The question is which of 12 crystals of space group P3m1 that contain phosphorus has a Debye temperature of 253.55 K, within 7.00 K. I calculate the Debye temperature with SevenNet-0 in SevenNet 0.13.0, one candidate at a time. For each candidate I already have the mean atomic mass:

```json
[
  {"candidate": "In3SbAsP", "mean atomic mass (u)": 95.4},
  {"candidate": "Al4As3P", "mean atomic mass (u)": 45.5},
  {"candidate": "AlInAsP", "mean atomic mass (u)": 61.9},
  {"candidate": "Al3P2N", "mean atomic mass (u)": 26.2},
  {"candidate": "Ga3SbP2", "mean atomic mass (u)": 65.5},
  {"candidate": "TaWMoP3", "mean atomic mass (u)": 92.3},
  {"candidate": "Al4SbAs2P", "mean atomic mass (u)": 51.3},
  {"candidate": "Al2Ga3InP6", "mean atomic mass (u)": 47.0},
  {"candidate": "Li3LaBiP", "mean atomic mass (u)": 66.6},
  {"candidate": "In4As3P", "mean atomic mass (u)": 89.4},
  {"candidate": "Zr4Hf2P5C", "mean atomic mass (u)": 74.1},
  {"candidate": "In2AsP", "mean atomic mass (u)": 83.9}
]
```

Earlier results for crystals of space group P3m1 that contain phosphorus show that those with a higher mean atomic mass mostly have a lower Debye temperature. This relation guides the choice among the candidates.

Starting with Li3LaBiP, I obtain a Debye temperature of 242.92 K.

Below the target, so next comes Ga3SbP2, whose mean atomic mass is lower at 65.5 u. It gives 255.21 K.

That matches the target of 253.55 K, and the search ends after two runs.